# Finding a crystal with a given minimum direct gap among crystals that contain sulfur

Among 10 crystals that contain sulfur, we look for one with a minimum direct gap of 1.21 eV, within 0.05 eV. The minimum direct gap is calculated for one candidate at a time with WC in ABINIT 10.8.3. The crystal structures used here had been relaxed beforehand with a different method, PBE.

We already know the mean atomic mass of all candidates. The table lists it.

| candidate | structure | mean atomic mass (u) |
|---|---|---|
| CeSO | half-Heusler | 63 |
| ZnS | P6_3mc | 49 |
| HfSO | half-Heusler | 76 |
| Ba3ZnP2S | P4/mmm | 82 |
| ZnPbSeS | Pmm2 | 96 |
| ZnCdSeS | Pmm2 | 72 |
| CaTiSO2 | P3m1 | 30 |
| LiNbS3 | R3c | 39 |
| NaNbS2 | P6_3/mmc | 45 |
| ZrSO | half-Heusler | 46 |

For crystals that contain sulfur, earlier results suggest a useful rule: where the mean atomic mass is higher, the minimum direct gap is mostly smaller. This helps decide which candidate to try.

The first candidate is ZrSO, whose minimum direct gap comes out at 1.50 eV.

The result is above the target. Turning to a crystal with a higher mean atomic mass, we pick ZnCdSeS (72 u) and get 0.72 eV.

This is too low, so the next candidate should have a lower mean atomic mass: ZnS, with 49 u. It gives 1.85 eV.

A linear estimate from the two latest results suggests a mean atomic mass of roughly 62 u. Among those not yet tried, CeSO is nearest, with 63 u. Its result is 1.17 eV.

This result is within the tolerance, and so this crystal is the answer to the search.